Which of the crystals of space group I4/mmm reaches the target volume per atom

Which of 13 crystals of space group I4/mmm reaches a volume per atom of 17.5 Å³ within 0.5 Å³? We answer this by calculating each candidate in turn with PBEsol in VASP. Each candidate comes with a known mean atomic mass, listed below.

| candidate | mean atomic mass (u) |
|---|---|
| Sr2WO4 | 60 |
| Sc2GaN3 | 34 |
| GaIn2Ag12Sn | 107 |
| CoPd2Si6 | 49 |
| Sn4PbTe5 | 132 |
| YScGe | 69 |
| Cu3Pt | 96 |
| K2MgH4 | 15 |
| NbH | 47 |
| ZrTiNb2O8 | 38 |
| AlRh2 | 78 |
| Mg4CuO5 | 24 |
| Ti3Pd2 | 71 |

The search draws on earlier results for crystals of space group I4/mmm, in which the volume per atom is mostly larger where the mean atomic mass is higher.

The first candidate is Cu3Pt, and its volume per atom comes out as 12.4 Å³. Since the value lies below the target, we choose a higher mean atomic mass and calculate Sn4PbTe5 (132 u), which gives 31.6 Å³. A linear estimate from the last two results suggests a mean atomic mass of about 106 u. Among those left, GaIn2Ag12Sn is closest with 107 u. Its result is 17.5 Å³. That matches the target of 17.5 Å³, and the search stops after three runs.